A target maximum zone-centre phonon frequency without LO shift among crystals of space group C2/m

The candidates are 12 crystals of space group C2/m. The goal is a maximum zone-centre phonon frequency without LO shift of 898.5 cm⁻¹, within 40.0 cm⁻¹. Each candidate is calculated separately with HSE06 in the unnamed code. For all candidates, the mean atomic mass is known in advance. It is listed in the following table.

```
candidate,mean atomic mass (u)
BaW2S6,77.49
MgSb2O6,40.42
WAs2,111.23
MgP2O6,20.25
MgAs2O6,30.02
SrC2,37.21
MgTa2O6,53.58
NbMoSi4,50.20
AlWO4,45.80
Sc2Se3,65.37
In2O3,55.53
MgBi2O6,59.81
```

For crystals of space group C2/m, earlier results show a trend. Where the mean atomic mass is higher, the maximum zone-centre phonon frequency without LO shift is mostly lower. The choice of candidates follows this trend.

WAs2 is calculated first. It gives 320.3 cm⁻¹. The result lies below the target. The search moves to a lower mean atomic mass. The next candidate is BaW2S6, with 77.49 u. It yields 435.8 cm⁻¹. This result is too low. The next candidate therefore has a lower mean atomic mass. It is MgTa2O6, with a mean atomic mass of 53.58 u. Its result is 889.0 cm⁻¹. The target of 898.5 cm⁻¹ is met by this crystal. The search stops after three runs.